### Searching crystals that contain carbon for a chosen minimum direct gap

Here the target is a minimum direct gap of 0.94 eV, within 0.20 eV. There are 11 crystals that contain carbon to choose from. We work through them one at a time with r2SCAN in GPAW. Each candidate's formation energy is already known from earlier work. Here they are.

| candidate | formation energy (eV/atom) |
|---|---|
| Si7SnC8 (P3m1) | -0.11 |
| HfC (P6_3mc) | -0.59 |
| ZrSi2Ge2C (Imm2) | 0.05 |
| Ge2SnC3 (P3m1) | 0.63 |
| KAsCO (R3m) | -0.59 |
| CaCO3 (Pnma) | -2.43 |
| Rb2CO3 (P6_3/mcm) | -1.83 |
| Si2CO6 (C2) | -2.24 |
| SiC2 (Imm2) | 0.16 |
| SrC2S2N2 (C2/c) | -0.60 |
| MgSc2C2 (P-6m2) | -0.01 |

Earlier work on crystals that contain carbon helps here. In those crystals, the minimum direct gap mostly falls as the formation energy rises. So we pick candidates accordingly.

The first candidate is KAsCO. Its minimum direct gap comes out at 3.61 eV.

Too high. The next candidate should have a higher formation energy. We take SiC2 (0.16 eV/atom), which gives 2.15 eV.

The result is above the target. We move to Ge2SnC3, with a higher formation energy of 0.63 eV/atom. Its result is 0.70 eV.

Consider where the search has led. The rule we followed, together with the results, puts the formation energy of the wanted crystal between 0.16 eV/atom and 0.63 eV/atom. We have no untried candidate in that range, so the search stops. Of all the results, that of Ge2SnC3 came nearest, at 0.70 eV.